**Finding a target volume per atom among crystals that contain germanium**

This search goes through 9 crystals that contain germanium to find one with a volume per atom of 22.875 Å³ within 0.500 Å³. Candidates are calculated one by one using PET-OMAD-S+D3(BJ) in UPET. We already know the mean atomic mass of all candidates. Here it is:

| candidate | structure | mean atomic mass (u) |
|---|---|---|
| SiGe3Se4S4 | P1 | 57.51 |
| ZnGeN2 | R3m | 41.51 |
| GeO2 | Pccn | 34.88 |
| ZrGeO4 | I4_1/a | 37.98 |
| HfGe3O8 | C2/m | 43.70 |
| GeSnBi4Se8 | Cm | 118.50 |
| Si5GeN8 | I-4 | 23.22 |
| SiGeO4 | P2_1/c | 27.45 |
| Si3Ge3SnC | Cm | 54.11 |

Among crystals that contain germanium, a higher mean atomic mass mostly goes with a larger volume per atom, according to earlier results. That helps us decide which candidate to try.

For SiGeO4, the first crystal we try, the result is 8.498 Å³. The value is below the target, so we go to a higher mean atomic mass. GeSnBi4Se8, with 118.50 u, gives 25.784 Å³. Too high. We pick SiGe3Se4S4, whose mean atomic mass is lower at 57.51 u, and obtain 22.606 Å³. Its value is close enough to 22.875 Å³, which makes it the crystal we wanted. The search took three runs.